Finding the strain along [100] under uniaxial stress that gives Y3Sc2InN6 (P2/m) a chosen uniaxial stress

Calculations with PBEsol in Quantum ESPRESSO 7.5 determine the strain along [100] under uniaxial stress that brings the uniaxial stress of Y3Sc2InN6 (P2/m) to -4.64 GPa within 0.40 GPa. Calculations can be run at -1.5, -0.75, +0.75 and +1.5 % and at no other settings.

Run 1 at +1.5 %: 4.20 GPa.

+0.75 % comes next, because the value is too high and more stretching needs more tensile stress. It yields 2.13 GPa.

A straight line through the last two results points to about -1.70 %. The nearest setting, -1.5 %, gives -4.46 GPa.

That matches -4.64 GPa within tolerance, and the search stops here, after three runs.